Finding the share of Ga replaced by In that gives GaN (zinc blende) a chosen lattice parameter a

The aim is to find the share of Ga replaced by In at which GaN (zinc blende) has a lattice parameter a of 4.9064 Å, within 0.0200 Å. Each run is a PBE calculation in Quantum ESPRESSO. A run can be set up at 0, 25, 50, 75 and 100 %, but not at any other setting.

The first run, at 100 %, gives 5.0407 Å. The result of the first run, taken at an end of the available settings, is too high. This leaves the settings on one side only. With 50 %, the calculation gives 4.7913 Å. By a linear estimate from the last two runs, the target lies at about 73 %. The next run uses the nearest setting, 75 %, and gives 4.9162 Å. That meets the target within the tolerance, so the search finishes with three runs.

Below is a summary of all the runs, kept in the order in which they were done.

```json
[
  {"share replaced (%)": 100, "a (Å)": 5.0407},
  {"share replaced (%)": 50, "a (Å)": 4.7913},
  {"share replaced (%)": 75, "a (Å)": 4.9162}
]
```